Matching a set value of formation energy in a screen of crystals of space group P4mm

Among 11 crystals of space group P4mm, one with a formation energy of -1.3058 eV/atom, within 0.1000 eV/atom, was sought. The formation energy was calculated for one candidate at a time with CP2K 2026.2 at the LDA level. The mean atomic mass, already known for each candidate, is listed in the following table.

```
candidate   mean atomic mass (u)
Rb2Ca2SbAs                    75
MgZrO3                        33
Mg2Tl3As3                    111
CuPbO2                        76
Cr2TeSe                       78
PbZrO3                        69
AlInPI                        75
Zn2HgAsP                      87
CuSbBr2F2                     64
ZnSn3O4                       61
Fe2TeSe                       80
```

Since, for crystals of space group P4mm, a higher mean atomic mass has mostly been accompanied by a higher formation energy in earlier results, candidates are chosen with this in view. The calculations began with Zn2HgAsP, whose formation energy came out as 0.1162 eV/atom. The value exceeds the target. Accordingly, ZnSn3O4, whose mean atomic mass is lower at 61 u, was calculated next and yielded -1.3153 eV/atom. This crystal meets the tolerance and is recorded as the result of the search, which required two runs.